### Selecting a crystal by work function from films with (11-20) faces

We search 14 films with (11-20) faces for a work function of 4.483 eV, within 0.030 eV, running WC in SIESTA 5.4.2 on a single candidate at each step. The following table lists the mean nearest-neighbour distance for each candidate, taken from earlier calculations.

```
candidate,crystal structure,film,mean nearest-neighbour distance (Å)
ZnSnTeC(11-20),R3m,5.7 Å,2.112
Bi(11-20),R-3m,11.5 Å,3.003
MgGeSb2(11-20),P3m1,6.6 Å,2.681
Al2NiAg(11-20),R-3m,4.2 Å,2.518
GaInBi2(11-20),R-3m,4.3 Å,2.865
MnBi(11-20),NiAs type,6.3 Å,2.813
CuBi(11-20),NiAs type,11.1 Å,2.665
Sn2SbCl(11-20),R-3m,6.7 Å,2.948
NiAuPdSn(11-20),P3m1,4.0 Å,2.512
MgZn2N2(11-20),P-3m1,5.0 Å,2.055
LuScBiSb(11-20),R3m,6.4 Å,2.912
NiRu(11-20),R-3m,7.9 Å,2.466
Si2GeC(11-20),P3m1,8.5 Å,2.020
BaAgAs(11-20),P6_3/mmc,6.8 Å,2.813
```

The choice follows a trend in earlier results for films with (11-20) faces: where the mean nearest-neighbour distance is larger, the work function is mostly smaller. The first candidate is Sn2SbCl(11-20), with a work function of 4.146 eV. Since the value is too low, the next choice is CuBi(11-20), with a smaller mean nearest-neighbour distance of 2.665 Å. The calculation returns 4.252 eV. The last two results suggest, by a linear estimate, a mean nearest-neighbour distance of about 2.048 Å, so the next candidate is MgZn2N2(11-20) (2.055 Å). Its result is 4.512 eV. This crystal matches the target of 4.483 eV, so no further candidate is needed.